The aim here is to find the biaxial strain in the (0001) plane at which KCaCO3F (P-6m2) has a volume per atom of 14.01 Å³, give or take 0.05 Å³. Each run uses PBEsol in VASP. Runs can be done only at -3.6, -2.4, -1.2 and 0 %, and at no other settings.

First up is 0 %, giving 14.17 Å³. -1.2 % comes next, because the value is too high and stretching a crystal usually gives it more volume. This run gives 13.92 Å³. Between -1.2 % and 0 %, two adjacent settings, the result passes 14.01 Å³, yet neither one lands within tolerance. The nearest is -1.2 %, giving 13.92 Å³. A linear estimate places the crossing near -0.8 %.